The volume per atom of BaSe (rock salt) and the share of Ba replaced by Pb that delivers it

Our target is a volume per atom of 30.99 Å³ for BaSe (rock salt), within 0.40 Å³, and the setting to vary is the share of Ba replaced by Pb. Each run is a PET-OMAD-S calculation in UPET. Only certain settings are open to the calculations here, namely 0, 25, 50, 75 and 100 %.

The opening run is made at 25 % and returns 33.70 Å³.

This is above the target, but one run alone cannot say in which direction to move. A second run at 50 % gives 32.06 Å³.

If the last two results are joined by a straight line, the target lies at about 66 %. The nearest setting available, 75 %, gives 30.30 Å³.

The search ends without a match. The target of 30.99 Å³ lies between the results for 50 % and 75 %, which are neighbouring settings, but neither comes within the tolerance. The closer of the two is 75 %, at 30.30 Å³, and a straight line between the two results would reach the target at about 65 %.